At which biaxial strain in the (11-20) plane does the volume per atom of YSc4In2N7 (R3m) come to 12.01 Å³, within 0.03 Å³? Calculations with PBEsol in VASP 6.6.1 are used to answer this. Runs can be performed at -3, -2, -1 and 0 %, and at no other setting.

Run 1 is made at -1 % and gives 11.85 Å³.

It is known that stretching a crystal usually gives it more volume. As the value was too low, the search moved to 0 %, and the result was 12.02 Å³.

This lies within the tolerance of the target value, and the search ends here.